The question is this. At which biaxial strain in the (001) plane does the volume per atom of Al2CdTe2Se2 (C2) reach 28.765 Å³, within 0.100 Å³? Calculations with SevenNet-0 in SevenNet 0.13.0 will answer it. Only the settings -3, -1.5, 0, +1.5 and +3 % can be computed. Values between them are not available.

A first calculation at 0 % yields 29.730 Å³. The current value is too high. We recall that stretching a crystal usually gives it more volume. This points to −1.5 % as the next setting, and the calculation gives 29.232 Å³.

A straight line through the last two runs reaches the target at about −2.9 %. The nearest available setting is −3 %. It gives 28.820 Å³. The target of 28.765 Å³ is thus met. The search required three runs.

For reference, the runs are listed below in the order in which they were made.

```
strain (%)  volume per atom (Å³)
0                         29.730
−1.5                      29.232
−3                        28.820
```